# Determination of the share of V replaced by Ti that gives VO2 (P4_2/mnm) a specified density

The objective is a density of 4.127 g/cm³ for VO2 (P4_2/mnm), to within 0.020 g/cm³, by adjusting the share of V replaced by Ti. Each run is a SevenNet-l3i5 calculation in SevenNet. Calculations are available only at the following settings: 0, 25, 50, 75 and 100 %.

A first calculation at 0 % yields 4.453 g/cm³. With the first run at the limit of the range giving too high a value, the remaining settings all lie on one side of it. Of these, 25 % is taken next. The result is 4.363 g/cm³. A straight line through the last two runs reaches the target at about 91 %. The nearest available setting is 100 %, which gives 4.131 g/cm³. This is within the tolerance of the target, and the search ends.